For NaLiPd6 (C2/m), the biaxial strain in the (001) plane is sought at which the strain normal to the plane equals -2.7 % within a tolerance of 0.3 %. The calculations are done with r2SCAN in VASP. A run may be performed at each of the settings -2, -1, +1 and +2 %, but at no other setting.

Starting at +1 %, the calculation gives -1.3 %. It is known that a crystal that is stretched in a plane usually gets thinner across it. As the value so far is too high, the next setting lies on the side this indicates, and the run at +2 % gives -2.5 %. This lies within the tolerance of the target value, and no further runs are needed.